The question was which of these 10 crystals that contain calcium reaches an effective hole mass of 0.41 mₑ, give or take 0.05 mₑ. I worked through them one by one with PBEsol in Quantum ESPRESSO 7.5.

I already had the minimum direct gap of every candidate from previous calculations, listed below.

| candidate | structure | minimum direct gap (eV) |
|---|---|---|
| SrCa2Sb2 | P-3m1 | 1.769 |
| CaI2 | Pnnm | 3.333 |
| BaCa2Ti3O9 | Cmmm | 2.056 |
| CaP2C | R-3m | 0.691 |
| SrCaTi2O6 | Imm2 | 2.319 |
| CaH12Br2O6 | P321 | 4.152 |
| CaMgSO | R3m | 2.122 |
| Ca2MgP2H4O10 | P-1 | 5.690 |
| Ca2SO | P4/mmm | 2.189 |
| CaSc2ZrO6 | R32 | 3.158 |

Earlier results for crystals that contain calcium show that those with a larger minimum direct gap mostly have a larger effective hole mass, so I used that to guide my choice.

I began with CaMgSO and found an effective hole mass of 0.58 mₑ. Too high. Next I took SrCa2Sb2, whose minimum direct gap is smaller (1.769 eV), and got 0.41 mₑ. So this is the crystal I was looking for, and I stopped after two runs.